Biaxial strain in the (001) plane and the volume per atom of PtRu2W (Amm2)

Target: a volume per atom of 14.170 Å³ ± 0.020 Å³ for PtRu2W (Amm2). Setting varied: biaxial strain in the (001) plane. Method: PBEsol in VASP. Runs are available only at -3, -2, -1 and 0 %.

At 0 %, the starting point, the result is 14.326 Å³. The result so far is too high. Since stretching a crystal usually gives it more volume, the next run uses -1 %, which gives 14.183 Å³. The result matches the target of 14.170 Å³ within the tolerance, so the search stops after two runs.